**Adjustment of biaxial strain in the (001) plane to set the density of CdS (zinc blende)**

Target: a density of 4.909 g/cm³ for CdS (zinc blende), to within 0.006 g/cm³. Variable: biaxial strain in the (001) plane. Calculations: PBEsol, VASP 6.6.1. Calculations are available only at -3.6, -2.4, -1.2 and 0 %.

Run 1: 0 %, result 4.836 g/cm³.
It is known that stretching a crystal usually lowers its density. As the value so far is too low, the search continued with -2.4 %. The result was 4.907 g/cm³.
This satisfies the tolerance for the target value 4.909 g/cm³, and the search ends after two runs.